Using PBE+D3(BJ) in VASP, we look for the pressure that brings the volume per atom of Nb2W2Se7S (P3m1) to 20.1 Å³, within 0.1 Å³. The set of allowed settings is limited to 0, 2, 4 and 8 GPa.

The search begins with a run at 4 GPa, which gives 18.9 Å³.

To correct a value that is too low, we use the fact that pressure lowers the volume per atom. This leads to 0 GPa, and the run gives 20.1 Å³. With this result close enough to 20.1 Å³, the search ends after two runs.